Density of GeSe (rock salt) as a function of biaxial strain in the (100) plane

The question here is at which biaxial strain in the (100) plane the density of GeSe (rock salt) reaches 5.808 g/cm³, within 0.010 g/cm³. We answer it with calculations using r2SCAN+rVV10 in VASP 6.6.1. Results can be looked up for the settings -0.8, 0, +0.8 and +1.6 %, but not for any intermediate setting.

The first run, at 0 %, gives 5.741 g/cm³. Given that the value is too low and that stretching a crystal usually lowers its density, the appropriate next setting is -0.8 %. It yields 5.808 g/cm³. With 5.808 g/cm³ at -0.8 %, the target of 5.808 g/cm³ is met, after two runs.